The question here is at which biaxial strain in the (001) plane the volume per atom of MoGe2 (I4/mmm) reaches 14.73 Å³, within 0.02 Å³. Calculations with PBEsol in VASP 6.6.1 are used to answer it. Calculations are available only at the following settings: -1, -0.5, 0, +0.5 and +1 %.

The first run, at +1 %, gives 15.08 Å³. With the result too high, we can rely on a simple physical fact: stretching a crystal usually gives it more volume. The setting that this suggests next is +0.5 %, and it gives 14.97 Å³. A linear estimate from the last two points puts the target near −0.59 %, so we run at −0.5 %, the closest setting, and obtain 14.74 Å³. Since this agrees with 14.73 Å³ within the tolerance, the search is complete after three runs.